Screening crystals that contain calcium for a chosen band gap

The task is to find, among 10 crystals that contain calcium, a crystal with a band gap of 2.1 eV, give or take 0.1 eV. We compute the candidates one by one with revTPSS in VASP. The structures were relaxed beforehand with r2SCAN.

The table lists the known mean atomic mass of every candidate.

| candidate | mean atomic mass (u) |
|---|---|
| CaMgS2 (P4/mmm) | 32 |
| Ca2PdO3 (Immm) | 39 |
| CaTiPd4P4 (C2/m) | 64 |
| CaZrPd4P4 (C2/m) | 68 |
| CaZn2Sb2 (P-3m1) | 83 |
| Ca2PtRhO6 (C2/m) | 47 |
| CaC2 (C2/c) | 21 |
| SrCaHfPbO6 (F-43m) | 61 |
| CaZn3O4 (R3m) | 38 |
| Ca3ZnO4 (Cmmm) | 31 |

We use a trend from earlier results for crystals that contain calcium: where the mean atomic mass is higher, the band gap is mostly smaller.

We start with CaZrPd4P4, which gives 0.0 eV.

Since the result is too low, the next candidate has a lower mean atomic mass: CaZn3O4, at 38 u, giving 1.0 eV.

The value is below the target. We move to a lower mean atomic mass and try CaC2 (21 u), which gives 2.1 eV.

That matches 2.1 eV. The search ends after three runs.